# Exercise: the minimum direct gap of HfSiO4 (Cmmm) as a function of the biaxial strain in the (001) plane

Problem: at which biaxial strain in the (001) plane does the minimum direct gap of HfSiO4 (Cmmm) reach 2.038 eV, within 0.020 eV? We answer this with PBE calculations in VASP 6.6.1. Calculations are available only at the following settings: -3, -2, -1 and 0 %.

The first run, at -1 %, gives 1.903 eV. The value is too low, but one result does not show the direction. A second run at -3 % gives 2.068 eV. The target lies between the results at -3 % and -1 %, so we try -2 %, which lies between them. It gives 1.982 eV. Here the search ends without success. The results for -3 % and -2 %, two neighbouring settings, bracket the target of 2.038 eV, and neither is close enough. We report -3 % as the closest, with 2.068 eV. A straight line between the two would reach the target at about -2.7 %.